Here is how I found the biaxial strain in the (001) plane at which Mg2GeO4 (I-42d) has a volume per atom of 11.97 Å³, to within 0.03 Å³. All runs were done with HSE06 in VASP. The settings open to us are -3, -1.5, 0, +1.5 and +3 %, and no other values can be run.

To begin with I tried 0 %, which gave 12.12 Å³.

Since the value was too high and stretching a crystal usually gives it more volume, the sensible next step was -1.5 %. It gave 11.97 Å³.

Since this lies within the tolerance, the search was complete after two runs.